### The biaxial strain in the (11-20) plane at which AlGaIn2O6 (R3) reaches a target band gap

For AlGaIn2O6 (R3), we search for the biaxial strain in the (11-20) plane that gives a band gap of 1.90 eV within 0.01 eV. The calculations use PBEsol in VASP 6.6.1. Only the settings 0, +0.5, +1 and +1.5 % are open to calculation.

We start at 0 % and obtain 2.04 eV.

A first result above the target at the outermost setting leaves only one direction open. The search therefore turns to +1 % and finds 1.94 eV.

A linear estimate from the last two runs places the target near +1.40 %. We run at +1.5 %, the closest setting available, and obtain 1.90 eV.

The result meets the target within the tolerance, and the search stops after three runs.